Question: which of 10 films that contain gallium reaches a band gap of 1.2 eV, to within 0.1 eV? Candidates are run one after another with r2SCAN in VASP.

The mean nearest-neighbour distance of every candidate is already known from earlier calculations:

| candidate | crystal structure | film | mean nearest-neighbour distance (Å) |
|---|---|---|---|
| Al3Ga2P5(010) | Cm | 5.8 Å | 2.333 |
| Ga3In2As4P(11-20) | R3m | 4.1 Å | 2.411 |
| SrAl2GaAs(11-20) | P3m1 | 6.4 Å | 2.657 |
| Li2GaAu(110) | F-43m | 4.4 Å | 2.556 |
| Al2GaAs2P(010) | Imm2 | 11.9 Å | 2.388 |
| GaIn2SbAs2(010) | Cm | 8.6 Å | 2.548 |
| ScGaN2(11-20) | P3m1 | 6.7 Å | 1.933 |
| ZrGa2(010) | Cmmm | 6.4 Å | 2.810 |
| Ga5As2P3(100) | C2 | 8.7 Å | 2.423 |
| GaIn2Sb2As(11-20) | P3m1 | 8.8 Å | 2.645 |

Among films that contain gallium, a larger mean nearest-neighbour distance has mostly gone with a smaller band gap in earlier results, and the search uses that as a guide. The search begins with ZrGa2(010), at 0.0 eV. That is too low, so next comes a crystal with a smaller mean nearest-neighbour distance: Ga5As2P3(100), at 2.423 Å. It gives 1.2 eV. So this is the crystal we were looking for.